Using rVV10 in the unnamed code, we calculate the band gap of 11 crystals that contain carbon one at a time until one reaches 2.24 eV, within 0.10 eV.

As a starting point, the following table gives the formation energy of each candidate, taken from earlier calculations.

```
candidate  structure  formation energy (eV/atom)
Ge2Te5SeC       P3m1                       0.456
Te2C            Pnma                       1.081
AgC2N3          Cmcm                       0.320
HgH4C3NF2        P-1                      -0.512
Si2GeC2          R3m                       0.081
AsH2C8SF3        P-1                      -0.324
C5Cl4         P2_1/c                      -0.115
H8SeC13         P2/c                      -0.025
GeSn6C5         P3m1                       0.757
PbH9C3I       P2_1/m                      -0.129
Ta2Si4C5        R-3m                       0.006
```

Earlier results for crystals that contain carbon show that those with a higher formation energy mostly have a smaller band gap. This trend guides the choice among the candidates. We begin with Ta2Si4C5, for which the calculation gives 0.00 eV. Being below the target, this result leads us to HgH4C3NF2, which has a lower formation energy of -0.512 eV/atom. The calculation returns 2.18 eV. The search thus ends with this crystal, which matches the target of 2.24 eV within the tolerance. In total it took two runs.